The question was at which pressure the minimum direct gap of AlS (P6_3/mmc) reached 2.363 eV, within 0.007 eV. We answered it with rVV10 calculations in VASP. We could run the calculations at 0, 1.5, 3 and 6 GPa and at no other settings.

The search began at 0 GPa, which gave 2.411 eV. The first run sat at the edge of the available settings, and its value came out too high. That left one side to search. 3 GPa came next and gave 2.326 eV.

A straight line through the last two runs reached the target at about 1.7 GPa. The nearest available setting was 1.5 GPa. It gave 2.360 eV. That met the tolerance. The search was over after three runs.